# Selecting from crystals that contain tin by minimum optical phonon frequency

Which of 12 crystals that contain tin reaches a minimum optical phonon frequency of 152.77 cm⁻¹, within 3.00 cm⁻¹? Each candidate is calculated in turn with PBE in the unnamed code. The following table gives, for each candidate, the bulk modulus obtained in earlier calculations.

```
candidate,bulk modulus (GPa)
HfTiNi2Sn2 (Pmn2_1),125.05
ZnSnO3 (P2/c),90.61
BaSnO3 (cubic perovskite),133.99
ZnNiSn8 (C222),49.53
Si2GeSnO8 (Cmmm),227.01
Pd2SnBi (P-6m2),93.87
Ti2SnPb3O9 (P4mm),68.47
CuAg3Sn4 (P-3m1),64.02
Cu3Au5Sn8 (C2/m),74.90
Ba2ZrSnO6 (P4/mmm),142.79
CdSn2Te2Se (P3m1),42.46
Si4Ge4SnC (Imm2),77.88
```

The choice is guided by earlier results for crystals that contain tin, in which the minimum optical phonon frequency is mostly higher where the bulk modulus is higher.

Starting with CdSn2Te2Se, the result is 32.48 cm⁻¹.

The result is too low, which points to a higher bulk modulus. The next candidate is therefore Si2GeSnO8, with a bulk modulus of 227.01 GPa, and it gives 151.38 cm⁻¹.

This crystal is therefore the one sought, found after two runs.